## Search for a specific degree of spin polarisation near the Fermi level among crystals that contain molybdenum

The question is which of 10 crystals that contain molybdenum has a degree of spin polarisation near the Fermi level of 39 %, within 4 %. The degree of spin polarisation near the Fermi level was calculated for one candidate at a time, with PBE in FLEUR. Each candidate's mean atomic mass, which was available beforehand, is given below.

| candidate | structure | mean atomic mass (u) |
|---|---|---|
| La2MgMoO6 | R-3 | 49.41 |
| TiAlCoMo | F-43m | 57.43 |
| RuMo | CsCl type | 98.51 |
| Cs2MoCl6 | Fm-3m | 63.83 |
| Fe2MoB4 | Immm | 35.84 |
| Ba2FeMoO6 | Fm-3m | 52.24 |
| FeMo | R-3m | 75.90 |
| Hf3MoSi4 | Pm | 92.97 |
| CoMo | R-3m | 77.44 |
| Co2Mo | cubic Laves | 71.27 |

Earlier results for crystals that contain molybdenum show that those with a higher mean atomic mass mostly have a lower degree of spin polarisation near the Fermi level, and this is used to guide the choice of candidates.

The calculation for La2MgMoO6, the first candidate, gives 100 %. That is too high, so the next candidate should have a higher mean atomic mass: CoMo, at 77.44 u. It gave 9 %. Draw a straight line through the last two points. It reaches the target at a mean atomic mass of roughly 68.20 u. Co2Mo, at 71.27 u, is the closest match left. It gives 38 %. This is the crystal in question, and the search ends after three runs.